For BaSrNiWO6 (F-43m), I searched for the strain along [001] under uniaxial stress that gives a transverse strain of -0.48 % within 0.05 %, using calculations with PET-OMat-S in UPET 0.3.1. I could only run the calculations at -1.6, -0.8, +0.8 and +1.6 %.

My first run, at +0.8 %, gave -0.24 %. The value so far was too high. Since a crystal that is stretched in one direction usually shrinks across it, I moved to +1.6 %, which gave -0.47 %. Because this result is within the tolerance of the target, I did not need any further runs.